There are 12 crystals that contain tin to choose from, and the target is a mean nearest-neighbour distance of 2.1313 Å, within 0.0500 Å. Each candidate gets its own r2SCAN calculation in the unnamed code. The table below lists the mean atomic mass of each candidate, known beforehand.

| candidate | structure | mean atomic mass (u) |
|---|---|---|
| Ca2HfSnO6 | C2/m | 47.34 |
| Al4SnPbO8 | Pm | 40.13 |
| SnSb | Pmna | 120.23 |
| Y3Mg2Sn | P-3m1 | 72.34 |
| Nb2Ge2SnC | I-4m2 | 76.97 |
| AlCu2Sn3 | Fmm2 | 85.03 |
| ZrHfSn2O8 | Pmmm | 52.93 |
| La5Sn3 | P6_3/mcm | 131.33 |
| Ga4Co6Ge3Sn | C2 | 69.22 |
| CoSn | P6/mmm | 88.82 |
| SiSn6C5 | Cm | 66.70 |
| NiAuSn8 | C222 | 120.53 |

Earlier results for crystals that contain tin show that those with a higher mean atomic mass mostly have a larger mean nearest-neighbour distance as well, which helps guide the choice.

The search starts with NiAuSn8, which gives 2.7274 Å. Since the value is above the target, AlCu2Sn3 follows, its mean atomic mass of 85.03 u being lower. It returns 2.7565 Å. The result for AlCu2Sn3 moved away from the target, against the rule of thumb, so mean atomic mass is not all that counts. The search goes on. Since the value is above the target, Ca2HfSnO6 follows, its mean atomic mass of 47.34 u being lower. It returns 2.1098 Å. That matches the target of 2.1313 Å, so this crystal is the one sought.